Crystals that contain aluminium screened for a prescribed minimum direct gap

Among 10 crystals that contain aluminium, the one with a minimum direct gap of 3.74 eV, within 0.10 eV, is sought. The minimum direct gap is calculated with HSE06@PBE in GPAW for one candidate at a time. The crystal structures used here had been relaxed beforehand with PBE.

The candidates are listed below together with their mean atomic mass, which is known beforehand.

```
candidate      structure  mean atomic mass (u)
Al3BN4             P-43m                  18.5
Al5GaAsP5             Cm                  36.2
YAl2N3              P3m1                  30.8
Y2AlGaO6              R3                  37.1
AlIn3As2P2          Pmm2                  72.9
Al3Ga3Sb3As2P       P31m                  69.7
NaAlMo2O8             P2                  30.8
Al2GaInP4          P-42m                  45.3
Al3BSbAs2P          Amm2                  49.3
Al6PN5                Cm                  21.9
```

Candidates are selected using a trend found in earlier results for crystals that contain aluminium: those with a higher mean atomic mass mostly have a smaller minimum direct gap.

1. A first calculation is made for Al2GaInP4, yielding 2.29 eV.
2. This result is below the target, so a crystal with a lower mean atomic mass is taken next: YAl2N3, whose mean atomic mass is 30.8 u. It gives 3.76 eV.

The search ends here, since this crystal reaches the target of 3.74 eV within the tolerance after two runs.